Among 12 crystals of space group Fmm2 that contain tin, the task is to find a crystal whose mean nearest-neighbour distance is 2.63 Å to within 0.02 Å. The mean nearest-neighbour distance is calculated with MACE-MPA-0, in MACE, candidate by candidate.

The candidates are listed below with their mean atomic mass, which is already known.

```
candidate    mean atomic mass (u)
Cu12SiGeSn2                 68.79
Si3SnO8                     27.58
Si2GeSn2C3                  50.28
SiSn3                       96.05
FeCu2SnSe4                  77.19
SiSnSe4                     77.11
Si2Ge3Sn2C                  65.44
CoCu2SnS4                   54.12
FeCu2SnS4                   53.74
Si3Sn                       50.74
SiSnS4                      45.84
AlCu2Sn3                    85.03
```

The choice is guided by earlier results for crystals of space group Fmm2 that contain tin: where the mean atomic mass is higher, the mean nearest-neighbour distance is mostly larger too.

Starting with Si2Ge3Sn2C, the calculated mean nearest-neighbour distance is 2.20 Å. Below target. Next is SiSn3, whose mean atomic mass is higher, at 96.05 u. It returns 2.63 Å. Close enough to 2.63 Å, so this crystal is the one looked for.